**Matching a desired mean nearest-neighbour distance within crystals that contain carbon**

A mean nearest-neighbour distance of 2.15 Å, within 0.01 Å, was sought among 8 crystals that contain carbon by calculating one candidate at a time with PET-OMAD-S in UPET. Known values of mean atomic mass for the candidates are given in the table.

```
candidate   structure  mean atomic mass (u)
Ti4SiC           Imma                  38.6
Nb8C5N           Cmmm                  58.4
Si3Ge2PbC2         Cm                  57.6
V2SiC            R-3m                  35.5
Nb4C3N          Pm-3m                  52.7
Ti3VWC5           R3m                  43.8
ZrWC             Ima2                  95.7
LiAgB2C2         Imm2                  26.7
```

Among crystals that contain carbon, a higher mean atomic mass has been found in earlier results to go mostly with a larger mean nearest-neighbour distance, and the choice of candidates was guided accordingly. The first candidate is ZrWC, whose mean nearest-neighbour distance was calculated as 2.39 Å. A crystal with a lower mean atomic mass was needed after this high value, and Nb8C5N, at 58.4 u, was calculated, giving 2.16 Å. The search was accordingly concluded, this crystal being the one that was looked for.